## Finding the pressure that gives SiH9C3Cl (P2_1/m) a desired lattice parameter c

To find out which pressure gives SiH9C3Cl (P2_1/m) a lattice parameter c of 5.911 Å, within 0.030 Å, we carry out a series of r2SCAN+D3(BJ)-ATM calculations in the unnamed plane-wave code. Calculations are available only at the following settings: 0, 2, 4 and 8 GPa.

A first calculation at 0 GPa yields 6.562 Å. The value so far is too high. Since pressure usually shortens the lattice parameters, the next setting to try is 4 GPa, which gives 6.078 Å.

That moved in the right direction without reaching the target. A run further on, at 8 GPa, gives 5.891 Å. This is close enough to 5.911 Å to end the search, which took three runs in total.